The question is this. At which pressure does the lattice parameter c of LiZnB2 (P-6m2) reach 3.097 Å, within 0.001 Å? Calculations with SevenNet-l3i5 in SevenNet 0.13.0 will answer it. The choice of setting is limited. A run can be made at 0, 2, 4 and 6 GPa only.

The first run, at 0 GPa, gives 3.117 Å. The current value is too high. We recall that pressure usually shortens the lattice parameters. This points to 4 GPa as the next setting, and the calculation gives 3.097 Å. This is within the tolerance. No further run is needed.